Which of 10 crystals that contain chromium has a mean nearest-neighbour distance of 1.8398 Å, within 0.0300 Å? Calculations with MACE-MPA-0 in MACE are run for one candidate at a time. The following table gives the known mean atomic mass of each candidate.

| candidate | mean atomic mass (u) |
|---|---|
| NbCr2N3 (Immm) | 40 |
| Cr3GeN (R-3m) | 49 |
| NbCrN2 (P3m1) | 43 |
| HfTiCrN3 (Imm2) | 53 |
| Cr4Fe3RuN2 (I4/mmm) | 50 |
| CrMo3 (Fm-3m) | 85 |
| Mn3Cr3Bi2 (P-6m2) | 92 |
| CrAlF5 (Immm) | 25 |
| CrCo2Si (Heusler) | 49 |
| Cr2MoCN2 (Amm2) | 40 |

Among crystals that contain chromium, the mean atomic mass and the mean nearest-neighbour distance mostly rise together, according to earlier results. The search uses this relation.

The calculation begins with CrMo3 and yields 2.6719 Å. Too high a value calls for a lower mean atomic mass. The candidate NbCr2N3, with 40 u, is calculated next and gives 2.0517 Å. A straight line through the last two results puts the target at a mean atomic mass of about 25 u. Of the remaining candidates, CrAlF5 comes nearest, with 25 u. It gives 1.8429 Å. It meets the target of 1.8398 Å within the tolerance. The search ends after three runs.